## On the biaxial strain in the (0001) plane at which GaN (wurtzite) attains a set band gap

At which biaxial strain in the (0001) plane does the band gap of GaN (wurtzite) come to 2.99 eV, within 0.03 eV? Calculations with G0W0@PBE, run in VASP 6.6.1, are used to answer this. Prior to these calculations, all structures had been relaxed with PBEsol. The available settings are limited to 0, +1, +2 and +3 %.

A first run at 0 % gives 3.13 eV. An extreme setting was used first and produced a result above the target. Only one side of the range is left to search. +1 % gave 2.97 eV. The target is met at +1 %, with 2.97 eV, after two runs. By interpolation, the exact target of 2.99 eV corresponds to about +0.87 %.